Here the task is to find which biaxial strain in the (001) plane gives BaZrO3 (cubic perovskite) a volume per atom of 15.91 Å³, within 0.07 Å³, and PBE calculations in CP2K 2026.2 do the work. What we have to work with is a fixed set of settings, namely 0, +1.5, +3 and +4.5 %.

Our opening run at 0 % yields 15.34 Å³. What we have so far is too low. Physics helps here: stretching a crystal usually gives it more volume. Following that, the next setting is +3 %, and it gives 16.04 Å³. The target is somewhere between 0 % and +3 %. We pick +1.5 %, which lies between them, and that gives 15.68 Å³. What we end up with is a target, 15.91 Å³, caught between +1.5 % and +3 %, two adjacent settings whose results both miss it by more than the tolerance. Of the two, +3 % comes closer, giving 16.04 Å³, and a linear estimate between them places the target at about +2.5 %.